At which biaxial strain in the (0001) plane does the mean nearest-neighbour distance of Al7Sb3As4 (R3m) come to 2.508 Å, within 0.001 Å? This was answered with PET-OMAD-S calculations in UPET. Runs were possible only at -0.5, 0, +0.5 and +1 %.

At +1 %, the first run gave 2.517 Å. It is known that stretching a crystal usually moves its atoms apart. Because the current value was too high, 0 % was chosen next. It gave 2.511 Å. From a straight line through the last two points, the target lay at about -0.50 %. A run at the nearest available setting, -0.5 %, returned 2.507 Å. As this lay within the tolerance, the search stopped here, having used three runs.